## Finding the biaxial strain in the (001) plane that gives BaSiO3 (Amm2) a prescribed band gap

Calculations with PBEsol in VASP 6.6.1 are used to determine the biaxial strain in the (001) plane at which the band gap of BaSiO3 (Amm2) equals 3.22 eV, within 0.04 eV. Calculations can be carried out at the following settings only: -2, -1, 0, +1 and +2 %.

At 0 %, the calculation yields 3.03 eV. A value below the target is obtained, and a second point is needed to see the trend. At -1 %, the result is 3.22 eV. This is within the tolerance, and the search is ended.